**Finding a match for a specified shear modulus among crystals that contain barium**

To find a crystal among 13 crystals that contain barium whose shear modulus equals 92.0 GPa within 3.0 GPa, we calculated the shear modulus candidate by candidate using MACE-MPA-0 in MACE 0.3.16.

For each candidate, the formation energy obtained in earlier calculations is given in the table below.

```
candidate            formation energy (eV/atom)
BaHfAl2O6 (P4/mmm)                       -2.970
BaHf2SnO6 (P4/mmm)                       -3.055
BaTa2PbO6 (P4/mmm)                       -2.615
BaSr2Ru3O9 (P4/mmm)                      -1.881
BaNa2S2 (P-3m1)                          -1.475
BaPt4Si4 (I4/m)                          -0.853
BaCd2SbP (P3m1)                          -0.542
Ba2ZrGeO6 (P4/mmm)                       -2.801
BaZrAl4Au4 (P4mm)                        -0.513
K2BaS2 (P-3m1)                           -1.426
Ba2TaBiO6 (C2/m)                         -2.695
BaNbPO2 (P4/mmm)                         -1.959
Ba3ZrNbSnO9 (Amm2)                       -2.881
```

Earlier results for crystals that contain barium show that those with a higher formation energy mostly have a lower shear modulus, and this trend guided the choice among the candidates.

We began with BaNa2S2, for which the calculation yields 22.5 GPa. This is below the target, so we turned to a crystal with a lower formation energy, namely BaHfAl2O6 (-2.970 eV/atom), which gives 89.8 GPa. Its value matches the target of 92.0 GPa within the tolerance, so this is the crystal that was sought.